# Finding a crystal with a set shear modulus among crystals that contain lanthanum

The question for this entry: which of 10 crystals that contain lanthanum has a shear modulus of 90.5 GPa, within 1.0 GPa? We calculate the shear modulus with PBEsol in the unnamed code, one candidate at a time.

Earlier calculations give the formation energy for each candidate, as listed below.

| candidate | formation energy (eV/atom) |
|---|---|
| NaLaPb2O6 (P4/mmm) | -1.568 |
| LaGa3Rh (I4mm) | -0.715 |
| Ca3La3Cd2 (R-3m) | -0.072 |
| La2MgHfO6 (R3) | -3.383 |
| LaCd2Ru2B (P4/mmm) | -0.135 |
| CaLa2Se4 (I-42d) | -2.053 |
| LaY2Cu3O6 (C2/m) | -2.371 |
| Na2La2Si3O10 (I4/mmm) | -2.816 |
| Th3LaZn2 (Fmm2) | -0.120 |
| LaLuSe3 (Pnma) | -1.918 |

A useful guide for crystals that contain lanthanum: in earlier results, a higher formation energy mostly came with a lower shear modulus. We choose candidates with this in mind.

Our first calculation is for Ca3La3Cd2: 10.5 GPa.

Too low. The next candidate is Na2La2Si3O10, with a lower formation energy of -2.816 eV/atom, and it gives 90.0 GPa.

That is close enough to 90.5 GPa, and this crystal is the one we were after.